The question is which of 10 crystals that contain germanium has a minimum direct gap of 0.840 eV. A tolerance of 0.100 eV is allowed. Each candidate is calculated one at a time with RPBE in PySCF 2.15.1. Before these calculations, the structures had been relaxed with PBEsol. The following table shows the mean atomic mass for each candidate. These values are known in advance.

```
candidate         structure  mean atomic mass (u)
SiGe5                  P3m1                    65
GeO2                 P6_322                    35
TiGeO3     cubic perovskite                    34
SiGe5N8                  Pm                    36
GeSnO4                 Cmmm                    43
GeS                     R3m                    52
Si5Ge3                 Pmm2                    45
SiGe                   Pmma                    50
ZrTiGe2O6              P4mm                    38
Si3Ge5                   Pm                    56
```

Among crystals that contain germanium, a higher mean atomic mass mostly goes with a smaller minimum direct gap. Earlier results show this. We use it to pick the next candidate.

First candidate: SiGe5N8, with a minimum direct gap of 2.518 eV.

Too high. The next candidate needs a higher mean atomic mass. We take SiGe, at 50 u. The result is 0.601 eV.

The linear estimate from the last two results is a mean atomic mass of about 48 u. The closest remaining candidate is Si5Ge3, with 45 u. Its result is 0.667 eV.

The result lies below the target. So we move to a lower mean atomic mass. GeSnO4, with 43 u, gives 0.852 eV.

That is the crystal we wanted. The search took four runs.